# Finding a crystal with a set maximum zone-centre phonon frequency without LO shift among crystals of space group P6_3/mmc

I searched 12 crystals of space group P6_3/mmc for one with a maximum zone-centre phonon frequency without LO shift of 607 cm⁻¹, allowing 20 cm⁻¹ either way. The maximum zone-centre phonon frequency without LO shift of each candidate came from a separate PET-OMat-S calculation in UPET. Here is the volume per atom of each candidate, taken from earlier calculations:

```
candidate  volume per atom (Å³)
Zr2AgC                     17.4
GaSiN2                     11.7
NiIrGe                     13.7
Nb2GeC                     14.6
Na2LiSn                    27.3
Zr4AlN3                    14.3
Ti3CrC2                    12.1
Cu3Pt2                     16.1
CuAgN                      13.1
NaCl                       28.0
AlMo4C3                    12.0
MgSn3                      26.1
```

The choice is guided by earlier results for crystals of space group P6_3/mmc: in those, a larger volume per atom mostly came with a lower maximum zone-centre phonon frequency without LO shift.

Starting with NaCl, the calculated maximum zone-centre phonon frequency without LO shift is 180 cm⁻¹. That is too low, so the next candidate should have a smaller volume per atom: Zr2AgC, with a volume per atom of 17.4 Å³. It gives 535 cm⁻¹. A linear estimate from the last two runs gives a volume per atom of roughly 15.3 Å³. The nearest crystal still available is Nb2GeC (14.6 Å³), with a result of 598 cm⁻¹. That is close enough to 607 cm⁻¹, so the search stops with this crystal.